This search looks for the share of N replaced by C at which the maximum gap near the Fermi level of BN (P-6m2) equals 2.90 eV, to within 0.01 eV. All runs are done with mBJ in VASP 6.6.1. The structures were relaxed with a different method, r2SCAN+rVV10, before these calculations. A run can be set up at 0, 4.17, 7.14 and 12.5 %, but not at any other setting.

The first run, at 7.14 %, gives 2.88 eV.

The value lies below the target. Since the direction is not yet known, a second run follows at 12.5 %. It gives 2.46 eV.

That step moved away from the target. So the next run goes the other way, to 4.17 %. It gives 2.90 eV.

That lies within the tolerance around the target of 2.90 eV. The search stops here.